The task is to find the pressure at which H5C9SClO (P-1) has a band gap of 2.47 eV, to within 0.05 eV. Calculations with DD-RSH-CAM, run in VASP, are used for this. Before these calculations, the structures had been relaxed with a different method, r2SCAN+D3(BJ). For this question, the available settings are 0, 2, 4 and 8 GPa only.

A first calculation at 0 GPa gives 3.07 eV. An extreme setting was used first, and the value it produced is above the target. Because no setting lies further out, the search proceeds inward to 4 GPa, which gives 2.61 eV. The value moved toward the target without reaching it, so we continue to 8 GPa. The result is 2.35 eV. The target of 2.47 eV falls between the results of two adjacent settings, 4 GPa and 8 GPa. Both miss the tolerance. The nearer result belongs to 8 GPa and is 2.35 eV. On a straight line between the two results, the target is reached at about 6.2 GPa.